### On locating a prescribed ionisation energy among sheets that contain zirconium

An ionisation energy of 5.9 eV, within 0.1 eV, is to be found among 10 sheets that contain zirconium. Calculations with HSE06@PBE in GPAW are carried out for one candidate at a time. All calculations were performed on structures that had been relaxed with PBE+D3(BJ) beforehand.

Earlier calculations provide the band gap for every candidate. These values are collected in the following table.

| candidate | form | band gap (eV) |
|---|---|---|
| ZrHfO4 | 2 layers | 6.304 |
| ZrCl2 | 3 layers | 1.397 |
| ZrHfSeS3 | single layer | 1.714 |
| ZrS2 | 2 layers | 2.005 |
| ZrSn2S6 | 2 layers | 1.813 |
| ZrSnN2Cl2 | single layer | 2.623 |
| ZrHf3Se4S4 | single layer | 1.539 |
| ZrHf2Se4S2 | single layer | 1.429 |
| ZrHf2SeS5 | 2 layers | 1.720 |
| ZrMo2O8 | 2 layers | 5.038 |

The choice is guided by a trend seen in earlier results for sheets that contain zirconium: among them, a larger band gap mostly goes with a higher ionisation energy.

For the first candidate, ZrHfSeS3, the calculation gives 6.5 eV. A crystal with a smaller band gap is needed because the last value is too high. The choice falls on ZrCl2 (band gap 1.397 eV), which gives 4.1 eV. Since the value falls short of the target, a candidate with a larger band gap is chosen, namely ZrHf3Se4S4 (1.539 eV). The calculation yields 6.2 eV. To lower the result, a crystal with a smaller band gap is required, and ZrHf2Se4S2, with 1.429 eV, is selected. It gives 6.1 eV. It is expected, on the evidence of the completed runs and of the search rule, that the wanted crystal has a band gap between 1.397 eV and 1.429 eV. No untried candidate is found in this interval, so the search ends here. Of the crystals computed, ZrHf2Se4S2 came closest, with 6.1 eV.